Calculations with SCAN in GPAW 26.7.0 determine the electron affinity of 9 sheets that contain sulfur, one at a time, until one comes to 4.149 eV, within 0.060 eV. All calculations use crystal structures relaxed previously with PBE+D3(BJ). For each candidate, the band gap is known from earlier calculations:

| candidate | form | band gap (eV) |
|---|---|---|
| Cu2WS4 | single layer | 1.770 |
| WS2 | turned 180°, S over S | 1.798 |
| ZrS2 | parallel, S over Zr | 1.278 |
| HfTiS4 | 2 layers | 0.577 |
| PtS2 | 3 layers | 0.779 |
| MoS2 | single layer | 1.863 |
| ZrHfS4 | single layer | 1.428 |
| SiS2 | 2 layers | 3.568 |
| SnS2 | 3 layers | 1.603 |

Earlier data on sheets that contain sulfur show that the electron affinity is mostly smaller where the band gap is larger. This holds for sheets that contain sulfur and directs the search.

A first calculation for WS2 yields 3.949 eV. The result falls short of the target. SnS2, whose band gap is smaller at 1.603 eV, follows and gives 5.374 eV. By a straight line through the two latest results, the target lies near a band gap of 1.771 eV. The nearest remaining candidate is Cu2WS4, with 1.770 eV, which gives 4.121 eV. This crystal satisfies the target, and no further candidates are needed.